The pressure at which the minimum direct gap of HgI (I4/mmm) attains 3.261 eV, to within 0.030 eV, is to be determined. For this purpose, calculations are carried out with evGW@r2SCAN using VASP. Relaxation of the crystal structures had been carried out with HSE06+D3 before the present calculations were made. The settings open to calculation are restricted to 0, 0.5, 1 and 2 GPa.

A value of 3.490 eV results from the first run, at 0 GPa.

The first run was made at the outermost setting available, and the value it gave lies above the target. Only settings on one side therefore remain, and the next run is made at 1 GPa, which gives 3.176 eV.

A linear estimate from the last two runs places the target at about 0.73 GPa. The run is therefore made at 0.5 GPa, the nearest available setting, and yields 3.313 eV.

The search ends without a setting that satisfies the tolerance. The target of 3.261 eV is enclosed by the results for 0.5 GPa and 1 GPa, two neighbouring settings, and the smaller deviation is found at 0.5 GPa, where the value is 3.313 eV. Linear interpolation places the target at about 0.69 GPa.